We sought the thickness of a film with (11-20) faces at which the work function of Nb2CN (R-3m) reaches 3.673 eV, within 0.010 eV, using PBE calculations in the unnamed code. Within this study, runs can be made at 4.7, 6.3, 7.9 and 9.5 Å and at no other setting.

At 7.9 Å, the initial calculation yields 3.706 eV. A second run at 9.5 Å, made because the first value was too high and the direction not yet known, yields 3.675 eV. Since this result is within the tolerance, no further runs were needed. In total, the search took two runs.